We have 11 crystals of three elements and want the one with a formation energy of -1.6813 eV/atom, allowing 0.0700 eV/atom. The formation energy is calculated with PBE in CP2K 2026.2 for one candidate at a time. For each candidate, the volume per atom is known from earlier calculations, as shown in the table.

```
candidate  structure  volume per atom (Å³)
MgZn3O4           Cm                12.442
Ta2Si3Ge        F222                16.520
CdSnP2           R3m                26.929
Na5Li3O4       P-43m                12.725
Ge6Se5S         P2/m                22.493
Ga3ClO4       P4/mmm                13.252
YAlO3           P3m1                12.470
Cs4SnO4         C2/c                27.771
GaCuS2           R3m                18.035
YAlIr           Imma                18.472
Ga4SnO8         C2/m                12.190
```

Among crystals of three elements, earlier results show the formation energy mostly rising with the volume per atom: a larger volume per atom usually means a higher formation energy. This guides the search. Our first run is for Ga3ClO4, which gives -1.2199 eV/atom. The value is too high, so we choose Ga4SnO8, which has a smaller volume per atom of 12.190 Å³. The calculation gives -1.7169 eV/atom. That meets the target of -1.6813 eV/atom within the tolerance, so this is the crystal we wanted.